**Minimum optical phonon frequency among crystals of space group P3m1**

Among 10 crystals of space group P3m1, the target is a minimum optical phonon frequency of 58.6 cm⁻¹ to within 2.0 cm⁻¹. Calculations use PET-OMat-S in UPET and treat one candidate at a time.

Values of bulk modulus from earlier calculations are available for all candidates and are shown in the following table.

| candidate | bulk modulus (GPa) |
|---|---|
| Zn2Cd2Te3Se | 39 |
| GaCuAg | 91 |
| Li3Cu5 | 71 |
| VMoSi2C4 | 202 |
| VGaC2 | 156 |
| KNaNbSe2 | 24 |
| In2Ni2Au | 105 |
| TiCrWN3 | 274 |
| Cd4TeSeS2 | 45 |
| CdCuS2 | 62 |

For crystals of space group P3m1, earlier results indicate that the minimum optical phonon frequency is mostly higher where the bulk modulus is higher. The choice of candidates follows this trend.

1. Candidate 1, CdCuS2, yields 51.8 cm⁻¹.
2. To bring the value up, GaCuAg is chosen for its higher bulk modulus of 91 GPa. It yields 59.5 cm⁻¹.

With this result the crystal in question is found, after two runs.